# The pressure at which NiCu7 (Cmmm) reaches a target lattice parameter c

The question here is which pressure sets the lattice parameter c of NiCu7 (Cmmm) to 5.0885 Å, within 0.0070 Å, and we answer it with PBE calculations in VASP 6.6.1. Calculations are possible at 0, 4, 8, 12 and 16 GPa and at no intermediate or further settings.

A first calculation at 0 GPa gives 5.1272 Å. The current result is too high. It is known that pressure usually shortens the lattice parameters. The search accordingly steps to 8 GPa, where the value becomes 5.0464 Å. A linear estimate from the last two runs places the target near 3.8 GPa. We run at 4 GPa, the closest setting available, and obtain 5.0843 Å. With this value inside the tolerance, no further run is needed.